We searched for the pressure at which the minimum direct gap of FeC5O5 (C2/c) equals 3.397 eV to within 0.008 eV. All runs used rVV10 as implemented in the unnamed code. Runs can be performed at 0, 1.5, 3 and 4.5 GPa, and at no other setting.

The starting point was 3 GPa, which gave 3.273 eV. The result fell short of the target. A second run at 4.5 GPa was needed to see which way to move, and it gave 3.238 eV. Reversing the direction, we ran next at 0 GPa, which gave 3.398 eV. This lies within the tolerance of the target value. No further runs are needed. Between the runs, the value of 3.397 eV would be reached at roughly 0.02 GPa.